The bulk modulus of crystals that contain silicon: locating a chosen value

One at a time, 12 crystals that contain silicon are calculated with PET-OMat-S in UPET until one shows a bulk modulus of 197 GPa, within 4 GPa.

The volume per atom of each candidate is known from earlier calculations and is listed below.

```
candidate          volume per atom (Å³)
SiGe (P-6m2)                       22.0
Ni2Pt6Si3Ge (Pm)                   14.6
CrSi2 (I4/mmm)                     12.0
Au3SiSn3 (Cm)                      23.4
ZrTiSi2Ge2 (F222)                  16.4
Ni2RuSi6 (I4/mmm)                  13.9
Si4GeSn5 (R3m)                     28.2
Ni2SiGe (Cm)                       12.9
LuMnCoSi2 (I-4m2)                  14.8
CoPtRuSi6 (I4mm)                   14.8
Pd2PtRuSi8 (Pmm2)                  15.9
NbMnSi2 (Pmn2_1)                   13.6
```

Since earlier results for crystals that contain silicon show a larger volume per atom mostly going with a lower bulk modulus, the candidates are chosen accordingly.

The first candidate is LuMnCoSi2, and its bulk modulus comes out as 130 GPa.

The value falls short, so the choice falls on a smaller volume per atom: CrSi2 (12.0 Å³) yields 196 GPa.

The crystal thus meets the target within the tolerance, and the search ended.